At which biaxial strain in the (001) plane does the volume per atom of ZnS (zinc blende) reach 19.905 Å³, within 0.030 Å³? Calculations with Stillinger-Weber in LAMMPS 22 Jul 2025 answer this. The available settings are -2, -1, 0, +1 and +2 %. No others can be used.

At -2 %, the first run yields 19.482 Å³. The value so far is too low. It is known that stretching a crystal usually gives it more volume. The next run therefore used 0 % and gave 19.749 Å³. A straight line through the last two runs reaches the target at about +1.2 %. The nearest available setting is +1 %. It gives 19.896 Å³. This meets the target of 19.905 Å³ within the tolerance. The search ends after three runs.